## Search over share of Ni replaced by Pt for a prescribed mean nearest-neighbour distance of NiCuIr (P3m1)

This section describes a search for the share of Ni replaced by Pt at which the calculated mean nearest-neighbour distance of NiCuIr (P3m1) equals 2.630 Å within 0.005 Å. All runs used PET-OMat-S as implemented in UPET 0.3.1. Runs are available at 0, 33.3, 66.7 and 100 % and at no other settings.

We began at 100 %, which yields 2.645 Å. Since the first run was made at an extreme setting and the value obtained was too high, the remaining settings all lie on one side. Of these, 33.3 % is the next, and it gives 2.594 Å. The last two values, joined by a straight line, point to about 80 %. Since 66.7 % is the closest available setting, it was used next and gives 2.633 Å. With the target of 2.630 Å now matched within the tolerance, the search ends after three runs.